**Finding the biaxial strain in the (0001) plane at which BaSb2O6 (P-31m) reaches a target band gap**

The task is to find the biaxial strain in the (0001) plane at which BaSb2O6 (P-31m) has a band gap of 2.72 eV, to within 0.02 eV. Each run uses PBE in VASP 6.6.1. The structures used here come from an earlier relaxation with PBEsol. Runs can only be done at -0.8, 0, +0.8 and +1.6 %. Nothing in between is available.

The search begins at 0 %, with a result of 3.03 eV. Too high so far, and one run alone gives no direction. At −0.8 %, the second run yields 3.16 eV.

The linear estimate from the last two runs puts the target near +1.91 %. We run at +1.6 %, the closest setting, and obtain 2.71 eV. This lies within the tolerance, and the search ends.